Crystals that contain nitrogen: search by band gap

Among 12 crystals that contain nitrogen, one with a band gap of 0.39 eV (tolerance 0.04 eV) is wanted. Candidates are calculated singly with vdW-DF in SIESTA. All calculations start from structures relaxed with r2SCAN. The candidates and their known mean atomic masses are listed here.

```
candidate	mean atomic mass (u)
Sc5AlN6 (C2/m)	27.98
RuWN (P4/nmm)	99.64
Sc5InN6 (C2/m)	35.30
AlBN2 (Pmc2_1)	16.45
Sc3AlInN5 (Imm2)	34.67
TaRuN (P4/nmm)	98.68
Zr3Hf2N5 (I4/mmm)	70.07
Hf3TiN4 (Pmm2)	79.92
Sc4GaN5 (R-3m)	31.96
ZrHfNbN3 (I4mm)	67.44
Nb2CN (R-3m)	52.96
ZrPbN2 (P4/nmm)	81.61
```

The choice of candidate follows a trend seen in earlier results for crystals that contain nitrogen: a higher mean atomic mass mostly comes with a smaller band gap.

We start with ZrHfNbN3. Its band gap comes out as 0.00 eV. The result is below the target. We move to a lower mean atomic mass and try Nb2CN (52.96 u), which gives 0.00 eV. Below the target, so the search turns to a lower mean atomic mass. Sc5InN6, at 35.30 u, yields 0.52 eV. The search ends here without a match. The results so far and the search rule put the wanted crystal at a mean atomic mass between 35.30 u and 52.96 u, but none of the untried candidates falls in that range. The closest result was that of Sc5InN6, at 0.52 eV.